Controlling the minimum direct gap of GaInS2 (R3m) with the biaxial strain in the (0001) plane: a worked exercise

Exercise: find the biaxial strain in the (0001) plane for which the minimum direct gap of GaInS2 (R3m) equals 0.65 eV to within 0.04 eV. We use LDA, as implemented in SIESTA 5.4.2. Runs are possible only at the settings -2, -1, 0, +1 and +2 %.

The first run is at 0 %. It gives 0.90 eV. That is too high. A single point does not show the trend. A run at -1 % gives 1.13 eV. We draw a straight line through the last two results. It meets the target near +1.1 %. We run at +1 %, the closest setting, and get 0.68 eV. The value matches the target within the tolerance. The search is complete after three runs.